Bulk modulus across crystals that contain lithium: looking for a match

Using PBEsol in SIESTA, I compute the bulk modulus of one candidate after another among 10 crystals that contain lithium until one is at 38.27 GPa to within 2.00 GPa.

The mean nearest-neighbour distance for every candidate is known from previous runs. Here they are:

\begin{tabular}{lrr}
\hline
candidate & structure & mean nearest-neighbour distance (Å) \\
\hline
LiLuF4 & P2/c & 1.980 \\
Li2AlAg & F-43m & 2.702 \\
Li3PO4 & I-42m & 1.717 \\
LiTaO3 & R3c & 1.938 \\
Li2CdPb & Heusler & 2.920 \\
LiBi & P4/mmm & 3.170 \\
Li2AlPTe & P4/mmm & 2.536 \\
LiCuAg & Imma & 2.633 \\
LiCuSb & P6\_3mc & 2.650 \\
Li4NiHg2Sn & R3m & 2.637 \\
\hline
\end{tabular}

Previous results for crystals that contain lithium link a larger mean nearest-neighbour distance with a lower bulk modulus in most cases, and I choose the next candidate with that in mind. Candidate 1 is LiLuF4. Result: 91.69 GPa. The result is above the target, so I picked Li2CdPb, with a larger mean nearest-neighbour distance of 2.920 Å. Result: 39.63 GPa. Close enough to 38.27 GPa. This is the one.